**Search over pressure for a wanted minimum direct gap of GaInSeS (P-6m2)**

The question was at which pressure the minimum direct gap of GaInSeS (P-6m2) reaches 0.593 eV, within 0.010 eV. It was answered by calculations with PBE+D3(BJ) in CP2K 2026.2. Only 0, 2, 4 and 6 GPa are available as settings for these runs.

First, a run at 4 GPa was made, giving 0.749 eV. Too high a value was obtained, and one run does not show which way to go. A second run at 0 GPa gave 0.571 eV. Since the target falls between the results at 0 GPa and at 4 GPa, 2 GPa was taken next, lying between them. It gave 0.598 eV. The tolerance is met by this value, so the search was concluded. Exactly 0.593 eV would be obtained at about 1.63 GPa, as estimated by interpolation between the runs.